Tuning the volume per atom of Si2GeSnO8 (Pm) by pressure

This experiment determines, with rigid-ion Morse in LAMMPS, the pressure at which Si2GeSnO8 (Pm) has a volume per atom within 0.01 Å³ of 9.30 Å³. Only the settings 0, 2.5, 5 and 7.5 GPa are available for the calculations.

An initial run at 0 GPa returns 9.46 Å³. The current result is too high. It is known that pressure lowers the volume per atom, so the search moves to 5 GPa, where the value is 9.30 Å³. The result agrees with the target of 9.30 Å³ to within the tolerance, so the search is complete after two runs.